Finding the right pressure for the density of TiPbSO2 (P4/mmm)

For TiPbSO2 (P4/mmm), we want a density of 7.20 g/cm³ (within 0.02 g/cm³) and ask which pressure gives it. Calculations with PBEsol in SIESTA 5.4.2 were used to find out. The runs were limited to 0, 2.5, 5 and 7.5 GPa, so no other settings were available to us.

At 0 GPa, the result is 7.01 g/cm³. Since pressure raises the density and our value was too low, it made sense to try 2.5 GPa next. That run gave 7.15 g/cm³. The direction was right but the step too short. At 5 GPa, further along, the result is 7.27 g/cm³. The target of 7.20 g/cm³ lies between the results for 2.5 GPa and 5 GPa, which are neighbouring settings, but neither result is within the tolerance. The closest one is 2.5 GPa with 7.15 g/cm³. A straight line between the two results would reach the target at about 3.5 GPa.